The aim here is to find the biaxial strain in the (001) plane for which Ba2YCu3O8 (P4/mmm) has a volume per atom of 12.264 Å³, within 0.030 Å³, using r2SCAN calculations in VASP. Runs are limited to -1, 0, +1 and +2 %, and no intermediate settings are available.

The initial calculation at 0 % yields 12.329 Å³.

Physically, stretching a crystal usually gives it more volume. As the value so far is too high, the next run was made with -1 %, which yields 12.174 Å³. No setting meets the tolerance. The target of 12.264 Å³ lies between the results for the neighbouring settings -1 % and 0 %, but neither is close enough. The closer of the two is 0 %, with 12.329 Å³, and a straight line between the two results reaches the target at about -0.4 %.